The task is to set the shear strain between [0001] and [11-20] so that the mean nearest-neighbour distance of Ti2CdSnO6 (R3) is 1.983 Å, give or take 0.001 Å. We use SevenNet-0 calculations in SevenNet 0.13.0. The runs are limited to 0, +1.8, +3.6 and +5.4 %.

We begin with a run at +3.6 %. It gives 1.976 Å. The value is too low. With only one run, we do not know which direction helps. We try 0 % next and get 1.982 Å. This is within the tolerance of the target, so the search ends.